At which biaxial strain in the (111) plane does the density of MgO (rock salt) come to 3.476 g/cm³, within 0.009 g/cm³? This was determined from PBE+D3(BJ) calculations performed in Quantum ESPRESSO. Runs are available at -1, 0, +1 and +2 % and at no other settings.

The search started at 0 %, where the value obtained was 3.588 g/cm³. It is known that stretching a crystal usually lowers its density. With the current value too high, the search moved to +2 %, where the result was 3.473 g/cm³. The result is within the tolerance, and no further runs were needed. In total the search took two runs. Interpolating the results, a value of exactly 3.476 g/cm³ would be expected at approximately +1.95 %.